Which of 10 crystals of space group P6_3/mmc has an elastic constant C33 of 360.62 GPa, within 10.00 GPa? The elastic constant C33 is calculated with MACE-MPA-0 in MACE 0.3.16, one candidate at a time.

The following values of mean nearest-neighbour distance come from earlier calculations on the candidates.

```
candidate  mean nearest-neighbour distance (Å)
RbGaTe2                                 3.0772
LaC6                                    1.6303
In2Cu2O5                                2.0291
Mn3Si                                   2.4695
MgAlAu2                                 2.7163
GaCuO2                                  1.9090
YAlFe3Si                                2.5262
CrMoN2                                  2.1014
PaPt3                                   2.8670
ThPt3                                   2.8773
```

For crystals of space group P6_3/mmc, earlier results link the mean nearest-neighbour distance to the elastic constant C33: where the mean nearest-neighbour distance is larger, the elastic constant C33 is mostly lower. The choice of candidates follows this.

1. In2Cu2O5 comes first and gives an elastic constant C33 of 132.88 GPa.
2. This is too low, so a crystal with a smaller mean nearest-neighbour distance is next: LaC6, at 1.6303 Å. It gives 433.73 GPa.
3. Too high, so the search moves to a larger mean nearest-neighbour distance. GaCuO2, with 1.9090 Å, gives 394.67 GPa.

Over three runs, no crystal with the wanted mean nearest-neighbour distance was found. The rule guiding the search, together with the results, puts this value between 1.9090 Å and 2.0291 Å. None of the untried candidates lies in that interval. GaCuO2 came closest, at 394.67 GPa.